The mean nearest-neighbour distance of InAgPCl (P-6m2) as a function of pressure

Calculations with PBE in VASP are used to find the pressure at which the mean nearest-neighbour distance of InAgPCl (P-6m2) comes to 2.5873 Å, to within 0.0050 Å. Calculations are available only at 0, 2, 4 and 6 GPa.

The search begins at 0 GPa, where the result is 2.6940 Å. Because pressure usually brings the atoms closer together, a value that is too high points to 2 GPa as the next setting. This run gives 2.6494 Å.

A straight line through the last two runs reaches the target at about 4.8 GPa. The nearest available setting lies at 4 GPa, where the result is 2.6138 Å. The last two results, joined by a straight line, point to about 5.5 GPa. The nearest available setting is used, at 6 GPa, and gives 2.5841 Å. With this result inside the tolerance, the search is complete after four runs.